This search goes through 13 crystals of three elements until one reaches a Debye temperature of 394 K within 6 K. Calculations use EAM in LAMMPS 22 Jul 2025, one candidate at a time. The mean atomic mass is available for each candidate beforehand:

| candidate | mean atomic mass (u) |
|---|---|
| Fe8Ni3Cu (P-3m1) | 57 |
| Co3Ni4Cu (P2/m) | 59 |
| AlCu7Ag8 (P3m1) | 83 |
| CoNi2Pt12 (I4/m) | 168 |
| FeCo2Pd (P2/m) | 70 |
| Al12Cu3Pt (Im-3m) | 44 |
| Ni2CuPt (P3m1) | 94 |
| ZrAu7Pt (Imm2) | 185 |
| Co2NiPd (P-6m2) | 71 |
| CoNi2Pt3 (P4/mmm) | 127 |
| FeCo2Pt (Pmmm) | 92 |
| Al2CoPd6 (Cm) | 83 |
| Fe5Co4Ni (R-3m) | 57 |

For crystals of three elements, earlier results link a higher mean atomic mass to a lower Debye temperature in most cases. This trend guides which candidate is tried next.

First, Co2NiPd is calculated, giving a Debye temperature of 365 K.

Too low. The next candidate, Fe8Ni3Cu, has a lower mean atomic mass of 57 u and gives 322 K.

For Fe8Ni3Cu, the result moved the wrong way. The mean atomic mass is evidently not the only factor. Since the value is too low, we choose Al12Cu3Pt, whose mean atomic mass is lower at 44 u. The result is 397 K.

This is the crystal the search was looking for.